At what biaxial strain in the (001) plane does the density of TaVO5 (Pnma) come to 4.41 g/cm³ within 0.01 g/cm³? I determined this with PET-OMat-S+D3(BJ) calculations in UPET. The available runs cover -3.6, -2.4, -1.2 and 0 % and nothing in between.

I start at 0 % and get 4.38 g/cm³. At this point the value was too low, and it is known that stretching a crystal usually lowers its density. Following that, I tried -1.2 %, which gave 4.43 g/cm³. No available setting hits the target of 4.41 g/cm³ within the tolerance. It lies between the results of -1.2 % and 0 %, which are next to each other. Of these two, -1.2 % comes closest, giving 4.43 g/cm³. By a straight line between them, the target would be reached at about -0.7 %.